The aim is to find which of 13 films that contain tin has a surface energy of 0.36 J/m² within 0.05 J/m². Calculations with PET-OMAD-S in UPET 0.3.1 treat the candidates one after the other. Earlier calculations give the following values of mean nearest-neighbour distance for the candidates.

```json
[
  {"candidate": "Ni2AgSn(110)", "crystal structure": "Heusler", "film": "4.3 Å", "mean nearest-neighbour distance (Å)": 2.58},
  {"candidate": "Tl2SnPbTe4(100)", "crystal structure": "C2/m", "film": "14.8 Å", "mean nearest-neighbour distance (Å)": 3.07},
  {"candidate": "Mg2SiSnN4(100)", "crystal structure": "I-4", "film": "4.7 Å", "mean nearest-neighbour distance (Å)": 1.90},
  {"candidate": "Sn3TeSe2(100)", "crystal structure": "Immm", "film": "8.7 Å", "mean nearest-neighbour distance (Å)": 2.81},
  {"candidate": "TiRu2Sn(110)", "crystal structure": "Heusler", "film": "4.4 Å", "mean nearest-neighbour distance (Å)": 2.50},
  {"candidate": "Sn3N4(0001)", "crystal structure": "P6_3/m", "film": "6.9 Å", "mean nearest-neighbour distance (Å)": 2.05},
  {"candidate": "Au2SnTe3(100)", "crystal structure": "Imm2", "film": "9.1 Å", "mean nearest-neighbour distance (Å)": 2.69},
  {"candidate": "LiPd2Sn(110)", "crystal structure": "Heusler", "film": "6.7 Å", "mean nearest-neighbour distance (Å)": 2.62},
  {"candidate": "CuAgAuSn(11-20)", "crystal structure": "P3m1", "film": "6.3 Å", "mean nearest-neighbour distance (Å)": 2.57},
  {"candidate": "Cu2SnS3(010)", "crystal structure": "Cc", "film": "17.1 Å", "mean nearest-neighbour distance (Å)": 2.28},
  {"candidate": "TiSnO4(110)", "crystal structure": "I4_1md", "film": "9.5 Å", "mean nearest-neighbour distance (Å)": 1.90},
  {"candidate": "Na2AgSn(10-10)", "crystal structure": "P6_3/mmc", "film": "8.4 Å", "mean nearest-neighbour distance (Å)": 2.92},
  {"candidate": "SnPbTeSe(11-20)", "crystal structure": "R3m", "film": "8.7 Å", "mean nearest-neighbour distance (Å)": 2.84}
]
```

The choice of candidates follows a trend seen in earlier results for films that contain tin. In these, a larger mean nearest-neighbour distance usually comes with a lower surface energy.

We start with TiSnO4(110) and obtain a surface energy of 1.00 J/m². A larger mean nearest-neighbour distance should lower the result, so we calculate Cu2SnS3(010), with 2.28 Å, and find 0.44 J/m². This is too high, so we turn to a crystal with a larger mean nearest-neighbour distance: TiRu2Sn(110), with a mean nearest-neighbour distance of 2.50 Å, gives 2.00 J/m². Contrary to the rule of thumb, TiRu2Sn(110) takes the value further from the target. The mean nearest-neighbour distance evidently does not decide the outcome alone, and the search goes on. Since the result is too high, the next candidate has a larger mean nearest-neighbour distance. Tl2SnPbTe4(100) (3.07 Å) gives 0.33 J/m². The value matches the target of 0.36 J/m² within the tolerance, so this crystal ends the search after four runs.